Picking a crystal with a set effective electron mass from crystals of three elements

Which of these 10 crystals of three elements has an effective electron mass of 0.19 mₑ, give or take 0.02 mₑ? One candidate at a time, GLLB-SC calculations in GPAW answer that. Structures came from an earlier relaxation with r2SCAN. Earlier calculations give the minimum direct gap of every candidate, listed below.

| candidate | structure | minimum direct gap (eV) |
|---|---|---|
| Cd2SeS | Cm | 1.765 |
| PbZrO3 | cubic perovskite | 4.656 |
| Zr3Si3N8 | C2 | 3.361 |
| PbBrCl | Cmmm | 4.712 |
| MgCd5S6 | Cm | 2.818 |
| GeSeS | I2_12_12_1 | 3.372 |
| Mg4TeSe3 | P-43m | 4.269 |
| Al5InN6 | P3m1 | 2.693 |
| ZnCd3Se4 | Pm | 1.499 |
| Na2Si2O5 | Ccc2 | 8.834 |

The choice is guided by a trend seen in earlier results for crystals of three elements: a larger minimum direct gap mostly goes with a larger effective electron mass.

A first run on PbBrCl yields 0.38 mₑ. To bring the value down, MgCd5S6 is next, as its minimum direct gap is smaller (2.818 eV). The result is 0.20 mₑ. Close enough: this is the crystal that was wanted.